On the biaxial strain in the (111) plane required for a given volume per atom of NiSi2 (fluorite)

At what biaxial strain in the (111) plane does the volume per atom of NiSi2 (fluorite) reach 13.38 Å³, to within 0.01 Å³? This question is addressed here by calculations with SevenNet-l3i5 in SevenNet. The set of settings at which calculations were possible is limited to -2, -1, 0, +1 and +2 %.

Calculated at -2 %, the value is 13.25 Å³. The search has so far produced a value that is too low. As stretching a crystal usually gives it more volume, the next run is made at -1 %, which returns 13.32 Å³. On a linear estimate from the last two points, the target should be reached at roughly -0.1 %. At 0 %, the nearest setting available, the calculation gives 13.38 Å³. This lies within the tolerance around the target of 13.38 Å³, and the search ends after three runs.